Finding the biaxial strain in the (001) plane at which ZnGeN2 (Pna2_1) reaches a chosen minimum direct gap

We want to know the biaxial strain in the (001) plane for which the minimum direct gap of ZnGeN2 (Pna2_1) comes to 3.186 eV within 0.030 eV. Calculations with HSE06@PBE, carried out in GPAW 26.7.0, will tell us. The structures entering these calculations come from an earlier relaxation with PBEsol. You are limited to the settings 0, +1.5, +3 and +4.5 %, and no runs can be made at values in between.

A first run at +3 % gives a value of 2.816 eV. The result falls short of the target. To find out which way to move, we need a second run, at +4.5 %, and this one gives 2.593 eV. A linear estimate from the last two runs puts the target at roughly +0.5 %. The nearest setting available is 0 %, which gives 3.166 eV. The result is within the accepted tolerance, so we can stop.

Taken together, the calculations above make up the following list of runs, given in chronological order.

```
strain (%)  minimum direct gap (eV)
3                             2.816
4.5                           2.593
0                             3.166
```